Using UPET 0.3.1 and PET-OMAD-S, the volume per atom is calculated for candidates from a set of 13 crystals that contain caesium, one at a time, until a value within 0.3 Å³ of 31.4 Å³ is found.

The following table gives the mean atomic mass of every candidate, which is available in advance.

```
candidate                   mean atomic mass (u)
CsBi (P4/mmm)                              170.9
Cs2CuBiBr6 (P4/mmm)                        101.8
CsCaH3 (cubic perovskite)                   35.2
CsYTe2 (R-3m)                              119.3
CsInS2 (I-42d)                              78.0
Cs2AgBiI4Br2 (I4/mmm)                      125.0
CsSnBr3 (cubic perovskite)                  98.3
CsPbCl3 (cubic perovskite)                  89.3
Cs2PbI5Br (I4mm)                           131.9
CsMgBi (P4/nmm)                            122.1
CsSnCl3 (cubic perovskite)                  71.6
Cs3KPd2Cl8 (Fmmm)                           66.7
CsLi3S2 (P-3m1)                             36.3
```

Selection rule, valid for crystals that contain caesium: a higher mean atomic mass mostly indicates a larger volume per atom, according to earlier results.

1. For Cs2AgBiI4Br2, the first crystal calculated, the volume per atom comes out as 39.9 Å³.
2. Above target. Selecting a lower mean atomic mass: Cs3KPd2Cl8, mean atomic mass 66.7 u, result 34.2 Å³.
3. A straight line through the last two results puts the target at a mean atomic mass of about 38.1 u. Of the remaining candidates, CsLi3S2 (36.3 u) comes nearest. It gives 31.2 Å³.

The value lies within the tolerance around the target of 31.4 Å³, so this crystal is the one sought.